# Biaxial strain in the (100) plane and the minimum direct gap of NbGaPb2O6 (P4/mmm)

The task for NbGaPb2O6 (P4/mmm) is to find the biaxial strain in the (100) plane that brings its minimum direct gap to 1.18 eV, within 0.01 eV, using PBEsol calculations in Quantum ESPRESSO. Available settings for the runs: -0.5, 0, +0.5 and +1 %, and no others.

A first run is made at 0 % and gives 1.14 eV. This falls short of the target, but a single result does not fix the direction, so the second calculation is placed at -0.5 %. It comes out at 1.09 eV. From the last two runs, a linear estimate gives roughly +0.40 %. The closest setting that can be run is +0.5 %, and it yields 1.19 eV. That is within tolerance, so the search stops here.